Using the unnamed code with r2SCAN, we calculate the electron mean free path at 300 K of 10 crystals with the cubic Laves structure one at a time until one comes within 1 nm of 7 nm. For reference, the following table lists the Drude plasma energy of each candidate, taken from earlier calculations.

| candidate | Drude plasma energy (eV) |
|---|---|
| LaPt2 | 3.12 |
| TaNb2 | 4.29 |
| ZrW2 | 4.57 |
| LaRh2 | 3.70 |
| ZrMo2 | 5.09 |
| InCu2 | 6.49 |
| YIr2 | 2.55 |
| NaIn2 | 6.27 |
| NaAg2 | 6.09 |
| MgCu2 | 7.71 |

For crystals with the cubic Laves structure, a higher Drude plasma energy has mostly gone along with a longer electron mean free path at 300 K in earlier results. That trend guides which candidate to try.

The search opens with InCu2, and its electron mean free path at 300 K is 19 nm.

That is too high, so we turn to a crystal with a lower Drude plasma energy: LaRh2, whose Drude plasma energy is 3.70 eV. It gives 7 nm.

This crystal fits the target of 7 nm, which ends the search.